**Search among crystals of space group Cm for a target effective electron mass**

Using PBEsol in GPAW, we calculate the effective electron mass of 10 crystals of space group Cm one by one until one reaches 0.10 mₑ within 0.01 mₑ.

Known band gap of the candidates, from earlier calculations:

| candidate | band gap (eV) |
|---|---|
| Zn3Al3SbAs2Se3 | 0.9 |
| Rb2Ge2I3Br3 | 0.4 |
| Al2Ga3Sb3As2 | 0.4 |
| MnCdSe2 | 0.8 |
| MgZn5O6 | 1.0 |
| Al2InAs3 | 1.0 |
| Cs3Bi7Se12 | 0.5 |
| AlInB6N8 | 1.9 |
| Ba4Y2ScInSe10 | 1.3 |
| Al3In2P4N | 0.6 |

Earlier results for crystals of space group Cm show that those with a larger band gap mostly have a larger effective electron mass. This guides the choice.

We start with Al3In2P4N. Its effective electron mass comes out as 0.16 mₑ.

Above target. The next candidate, Rb2Ge2I3Br3, has a smaller band gap of 0.4 eV and gives 0.10 mₑ.

The target of 0.10 mₑ is met, and the search ends with this crystal.